### The pressure at which TiNb4N5 (C2/m) reaches a given lattice parameter a

Goal: the pressure where TiNb4N5 (C2/m)'s lattice parameter a comes to 10.310 Å, within 0.006 Å. Calculations are done with r2SCAN in VASP 6.6.1. Runs are possible only at 0, 3, 6 and 12 GPa.

The calculation at 0 GPa comes first. It gives 10.353 Å.

The current value is too high. Physics tells us that pressure usually shortens the lattice parameters. This points to 6 GPa, which gives 10.291 Å.

A straight line through the last two runs reaches the target at about 4.2 GPa. The nearest available setting is 3 GPa. It gives 10.321 Å.

Settings 3 GPa and 6 GPa are neighbours. The target 10.310 Å lies between their results. Neither result is close enough. 3 GPa comes closest, with 10.321 Å. On a straight line between the two, the target is reached at about 4.1 GPa.